### Cs2BaZrS4 (P-3m1): adjusting pressure to reach a given mean nearest-neighbour distance

The aim is to find the pressure at which Cs2BaZrS4 (P-3m1) has a mean nearest-neighbour distance of 2.975 Å to within 0.003 Å, using PBE in GPAW 26.7.0. The settings open to us are limited to 0, 0.5, 1 and 2 GPa.

A first calculation at 2 GPa yields 2.965 Å. At this stage the value is too low. Given that pressure usually brings the atoms closer together, the next setting is 1 GPa, at 2.981 Å. The target of 2.975 Å is bracketed by 1 GPa and 2 GPa, which sit next to each other among the settings. Neither result is within the tolerance. 1 GPa is the nearer, at 2.981 Å, and a straight line between the two reaches the target at about 1.37 GPa.